**Tuning the Fermi velocity of TiN (rock salt) by biaxial strain in the (001) plane**

We looked for the biaxial strain in the (001) plane at which TiN (rock salt) has a Fermi velocity of 7.05 ×10⁵ m/s, to within 0.02 ×10⁵ m/s, using PBEsol in VASP. Runs were only possible at -1, 0, +1 and +2 %.

A first run was made at 0 % and gave 7.33 ×10⁵ m/s.
The value was above the target. Since the direction was not yet known, we tried +2 % next and got 7.05 ×10⁵ m/s.
It lay within the tolerance, and the search stopped there.